I wanted to know at which biaxial strain in the (100) plane the strain normal to the plane of AlSb (Pmmn) reaches 0.61 %, within 0.20 %. I answered this with calculations using PBE in VASP 6.6.1. Only the settings -1.6, -0.8, +0.8 and +1.6 % are open to calculation here.

I started at +0.8 %, which gives -0.83 %.

So far the value is too low. Since a crystal that is stretched in a plane usually gets thinner across it, I moved to -0.8 %, which gives 0.64 %.

With this result the search is finished, after two runs in total.

From an interpolation between the runs, I estimate that exactly 0.61 % is reached near -0.767 %.